Here we search for the strain along [100] under uniaxial stress that gives Ge9Pb (Imm2) a volume per atom of 25.08 Å³, with a tolerance of 0.03 Å³, by running PBEsol calculations in CP2K. Runs are available at -4.5, -3, -1.5 and 0 % and at no other settings.

Our starting point is 0 %, which gives 25.45 Å³. It helps to recall that stretching a crystal usually gives it more volume. With the value too high, this points us toward -3 %, which gives 25.07 Å³. That result is close enough to 25.08 Å³, and we can stop.